## Al2Ru (Fddd) and its lattice parameter c: a scan of share of Al replaced by Si

Runs with PBEsol in the unnamed code are used to determine the share of Al replaced by Si at which Al2Ru (Fddd) has a lattice parameter c of 8.761 Å, within 0.001 Å. Runs can be carried out at 0, 3.12, 6.25 and 25 %, and nowhere in between.

The search begins at 0 %, which gives 8.770 Å. With the first result too high at an end of the range, only one side of the settings was left to try. Setting 3.12 % came next and yielded 8.766 Å.

On a linear estimate from the two latest runs, the target lies near 7.0 %. The nearest setting is 6.25 %, giving 8.761 Å. That is close enough to the target of 8.761 Å, and the search stops after three runs.